### Finding a target density among crystals that contain sulfur

Among 8 crystals that contain sulfur, one with a density of 7.475 g/cm³, within 0.100 g/cm³, is sought. Calculations use BLYP+D3(BJ) in GPAW 26.7.0, for one candidate at a time.

We already know the mean atomic mass of every candidate. The values are listed here.

| candidate | structure | mean atomic mass (u) |
|---|---|---|
| PtS2 | CdI2 type | 86 |
| MnS | rock salt | 43 |
| ZnS | wurtzite | 49 |
| MoS2 | P-3m1 | 53 |
| HfS2 | CdI2 type | 81 |
| ZrS | rock salt | 62 |
| SnS2 | CdI2 type | 61 |
| TiS2 | CdI2 type | 37 |

The choice follows a trend seen in earlier results for crystals that contain sulfur. Those with a higher mean atomic mass mostly have a higher density.

MoS2 is calculated first. It gives 5.255 g/cm³.

Too low. The next candidate should have a higher mean atomic mass. HfS2, at 81 u, gives 6.331 g/cm³.

The value falls short of the target. A higher mean atomic mass is called for. PtS2 has 86 u and gives 8.288 g/cm³.

No crystal was found. The window for the mean atomic mass was 81 u to 86 u. This window follows from the data and from the rule behind the search. None of the untried candidates falls inside it. The closest result was 8.288 g/cm³, for PtS2.